We are looking for a crystal among 10 crystals of space group R-3m whose formation energy is 0.5192 eV/atom, to within 0.0600 eV/atom. Each candidate is calculated with PBEsol in VASP 6.6.1, one after the other. We start from the mean nearest-neighbour distance of each candidate, which earlier calculations provide:

\begin{tabular}{lr}
\hline
candidate & mean nearest-neighbour distance (Å) \\
\hline
CuAg3Ru4 & 2.681 \\
Nb7Pt6 & 2.663 \\
ZrGeN2 & 2.278 \\
Mg2ZnCdO4 & 2.149 \\
MgZnSe2 & 2.665 \\
Ta4WC5 & 2.207 \\
Zr2Nb2WC5 & 2.243 \\
Hf2Nb3C5 & 2.243 \\
Hf2TiB6 & 1.997 \\
BaAgF6 & 2.083 \\
\hline
\end{tabular}

Within crystals of space group R-3m, earlier results link a larger mean nearest-neighbour distance to a higher formation energy in most cases. This relation shapes the choice of candidates.

1. We started with Ta4WC5, which gives -0.4972 eV/atom.
2. That is too low, so the next candidate should have a larger mean nearest-neighbour distance. We chose Nb7Pt6, whose mean nearest-neighbour distance is 2.663 Å, and it gives -0.5042 eV/atom.
3. For Nb7Pt6 the value went the wrong way, which shows that the mean nearest-neighbour distance alone does not decide the outcome. Since the value is too low, we picked CuAg3Ru4, which has a larger mean nearest-neighbour distance of 2.681 Å. The result is 0.5156 eV/atom.

With this value inside the tolerance, the search is complete and this crystal is the answer.